# Which of the films with (110) faces has the wanted electron affinity?

Task: which of 10 films with (110) faces has an electron affinity of 3.964 eV, within 0.080 eV? We calculate the electron affinity with HSE06@PBE in GPAW 26.7.0, one candidate at a time. We did not relax the structures with the same method. The relaxation was done before, with PBEsol.

Earlier calculations give the band gap of each candidate. The table lists them.

| candidate | crystal structure | film | band gap (eV) |
|---|---|---|---|
| InP(110) | zinc blende | 16.7 Å | 1.65 |
| LiAgCl2(110) | P4/mmm | 13.3 Å | 2.79 |
| ZnTe(110) | zinc blende | 15.0 Å | 2.51 |
| Na2ZnGeO4(110) | C222_1 | 10.9 Å | 4.39 |
| BPC2(110) | P222_1 | 8.6 Å | 0.86 |
| LuPO4(110) | I4_1/amd | 9.6 Å | 6.53 |
| GaSb(110) | zinc blende | 17.3 Å | 0.95 |
| SiSn(110) | zinc blende | 8.5 Å, H-capped | 1.76 |
| MgO(110) | – | 10 Å, Mg at the surface | 3.68 |
| In2PN(110) | – | 8 Å, N at the surface | 0.28 |

Which candidate comes next? For films with (110) faces, earlier results help. A larger band gap there mostly means a smaller electron affinity. First we calculate In2PN(110). Its electron affinity is 5.075 eV. The result is too high, so we go to a larger band gap. The next candidate is ZnTe(110) (band gap 2.51 eV). We get 3.094 eV. We draw a straight line through the last two results. It points to a band gap of about 1.53 eV. The closest remaining crystal is InP(110) (1.65 eV). Its result is 3.909 eV. This matches the target of 3.964 eV. The search ends here.